We want to find the strain along [1-100] under uniaxial stress at which SiO2 (P6_3/mmc) attains a minimum direct gap of 5.41 eV, to within 0.01 eV. This is done with a series of calculations using PBEsol in the unnamed plane-wave code. The calculations, however, can only be carried out at -3, -2, -1 and 0 %, and at no other settings.

A first calculation at -2 % returns 5.44 eV.

So far the value is above the target. To learn which way to go, we make a second run at -3 %, and it returns 5.40 eV. This meets the target of 5.41 eV within the tolerance, and so the search is finished.